The search covers 13 crystals that contain zinc, and ends when a candidate with a minimum optical phonon frequency of 123.4 cm⁻¹, within 3.0 cm⁻¹, is found. Each PBEsol calculation is done in the unnamed code.

Each candidate's bulk modulus is already known from earlier work and is given in the table below.

```
candidate      structure  bulk modulus (GPa)
Zn2GaNO2          Cmc2_1              154.33
Zn2Cd4SeS5          P3m1               62.89
ZnAg2SnSe3S           Cm               58.33
Zn2HgTe3          P6_3mc               46.29
Mg2Zn2CdTe5        I-4m2               42.16
SrZnAu5            I-4m2              112.88
Ti2Zn           P6_3/mmc              122.29
HfZn2        cubic Laves              124.69
ZnInAsTe             R3m               52.31
Mg3Zn2O5            C2/m              168.24
ZnAlInO4            Imma              166.75
Zn2CdO3           P6_3mc              125.34
Zn3HgSe2S2          P3m1               65.96
```

In earlier results for crystals that contain zinc, those with a higher bulk modulus have mostly had a higher minimum optical phonon frequency. This trend, which holds for crystals that contain zinc, is used to guide the choice.

1. The search starts with ZnAg2SnSe3S, which gives 34.2 cm⁻¹.
2. The value is below the target. The next candidate has a higher bulk modulus: Mg3Zn2O5, at 168.24 GPa, which gives 125.3 cm⁻¹.

At 125.3 cm⁻¹, Mg3Zn2O5 falls within the tolerance, and the search ends after two runs.